## Search over strain along [100] under uniaxial stress for the volume per atom of SiGe3O8 (C2/m)

At which strain along [100] under uniaxial stress does SiGe3O8 (C2/m) reach a volume per atom of 9.086 Å³, within 0.004 Å³? Runs with PBEsol+D3 in SIESTA answer this. Runs are possible only at -2.4, -1.6, -0.8 and 0 %.

At 0 % the result is 9.111 Å³.

Current result: too high. Because stretching a crystal usually gives it more volume, -0.8 % is the setting to try next. The run gives 9.087 Å³.

The target is met within tolerance after two runs. No further runs.